Goal: a density of 1.129 g/cm³ (tolerance 0.200 g/cm³) among 9 crystals of space group Cmcm. Method: r2SCAN in VASP, one candidate per run.

I list the candidates with their mean atomic mass, which was available before the search.

| candidate | mean atomic mass (u) |
|---|---|
| Al | 27 |
| GaP | 50 |
| HfSi2 | 78 |
| Ga | 70 |
| PbS | 120 |
| AgCl | 72 |
| TiSi2 | 35 |
| Na | 23 |
| ZrSi2 | 49 |

To choose among the candidates, I rely on earlier results for crystals of space group Cmcm, which show that those with a higher mean atomic mass mostly have a higher density. My first calculation was for Al. It gave 2.686 g/cm³. The result is above the target. Next came Na, with a lower mean atomic mass of 23 u, which gave 1.010 g/cm³. This crystal is the one I was looking for.